Going through crystals that contain silicon for one with the wanted band gap

This search goes through 11 crystals that contain silicon looking for a band gap of 3.124 eV (tolerance 0.300 eV). Each candidate is calculated on its own, using GLLB-SC in GPAW. Before these calculations, all structures had been relaxed with PBEsol.

Here is the mean atomic mass for every candidate, known before the search:

\begin{tabular}{lr}
\hline
candidate & mean atomic mass (u) \\
\hline
HfSi2C3 (P6\_3mc) & 45 \\
Si4SnC5 (I-4) & 29 \\
Si4GeSn (Imm2) & 51 \\
SiO2 (Ama2) & 20 \\
Li2SiO3 (Cmc2\_1) & 15 \\
Si2Ge3Sn (I-4m2) & 65 \\
Si4GeC5 (I-4) & 25 \\
NaSi (C2/c) & 26 \\
TiSi2C3 (I-4m2) & 23 \\
ZrSi4GeN8 (F-43m) & 28 \\
Si4PbC5 (I-4) & 38 \\
\hline
\end{tabular}

For crystals that contain silicon, past results show mean atomic mass and band gap mostly moving in opposite directions: a higher mean atomic mass, a smaller band gap. That steers the search.

The first run is Si4GeSn, giving 0.617 eV. That falls short. Trying a lower mean atomic mass with Si4PbC5 (38 u) gives 3.241 eV. So this crystal is the one the search was after. Done after two runs.